Screening films that contain lead for a specified electron affinity

The question in this section is which of 11 films that contain lead has an electron affinity of 3.826 eV, to within 0.030 eV. The electron affinity was calculated one candidate at a time with PBE in PySCF. Before these calculations, the structures were relaxed using a different method, PBEsol. The following table shows the band gap of each candidate, which was obtained in earlier calculations.

| candidate | crystal structure | film | band gap (eV) |
|---|---|---|---|
| PbSe(110) | rock salt | 8.7 Å | 1.06 |
| SnPbSe2(11-20) | R-3m | 8.5 Å | 0.82 |
| SnPbTeSe(11-20) | R3m | 6.6 Å | 0.35 |
| Pb2TeS(11-20) | R-3m | 4.4 Å | 1.47 |
| Pb2SeS(100) | Pmn2_1 | 8.6 Å | 1.01 |
| PbS(001) | rock salt | 8.8 Å | 0.88 |
| SnPb2TeSe2(100) | Imm2 | 8.7 Å | 0.52 |
| Pb3TeSeS(100) | I4mm | 6.5 Å | 0.44 |
| CsPbBr3(010) | Pnma | 6.8 Å | 3.50 |
| SnPbTeS(11-20) | R3m | 6.5 Å | 0.34 |
| Pb3TeSe2(110) | I4/mmm | 12.5 Å | 0.80 |

Earlier results for films that contain lead show that those with a larger band gap mostly have a smaller electron affinity, and this was used to guide the choice of candidates. First, PbSe(110) was calculated, and the result is 3.603 eV. Since the result is too low, I moved to SnPb2TeSe2(100), whose band gap is smaller at 0.52 eV, and this gives 3.806 eV. This is within the tolerance, so this crystal is the one that was being looked for.